Which share of Ge replaced by Si brings the volume per atom of TiCo6Ge6 (P6/mmm) to 11.839 Å³, within 0.050 Å³? Calculations with PBE, carried out in CP2K, settle this. The settings open to calculation are 0, 33.3, 50, 83.3 and 100 %.

Starting at 33.3 %, we obtain 12.636 Å³. This is too high. One run does not show which way to go, so a second run follows at 83.3 %. It gives 11.963 Å³. The last two runs define a straight line. It meets the target at roughly 93 %, so the next run is at 100 %. The value is 11.731 Å³. The search ends without a setting that meets the tolerance. The target of 11.839 Å³ is bracketed by the results for 83.3 % and 100 %, which are neighbours. Of these, 100 % comes closest, with 11.731 Å³. Between the two results, a straight line meets the target near 92 %.